The aim was to find the biaxial strain in the (010) plane at which the strain normal to the plane of Si3GeO8 (P2/m) came to -0.825 %, within 0.100 %. The runs used PBEsol in VASP. Only a fixed set of settings was available for the simulations: -2, -1, +1 and +2 %.

The search began at +2 %, which gave -1.015 %.
With the current value too low, the search drew on a basic fact: a crystal that is stretched in a plane usually gets thinner across it. Following it, the next run was made at +1 % and gave -0.527 %.
The search ended without a match. Between +1 % and +2 %, adjacent in the list of settings, the result passed through -0.825 %, but neither run was close enough. The nearer result belonged to +2 %, at -1.015 %. Drawing a straight line between the two suggested the target would be reached at roughly +1.6 %.